Search over strain along [001] under uniaxial stress for a given transverse strain of SnO2 (rutile)

Task: set the strain along [001] under uniaxial stress so that the transverse strain of SnO2 (rutile) is -0.57 %, within 0.10 %. Method: LDA. Program: SIESTA. The choice of setting is limited to -3, -1.5, +1.5 and +3 %.

Run 1 is at +3 %. It gives -1.10 %. Result so far: too low. From physics, a crystal that is stretched in one direction usually shrinks across it. The search therefore continues with +1.5 %, which gives -0.55 %. This is within the tolerance. The search ends.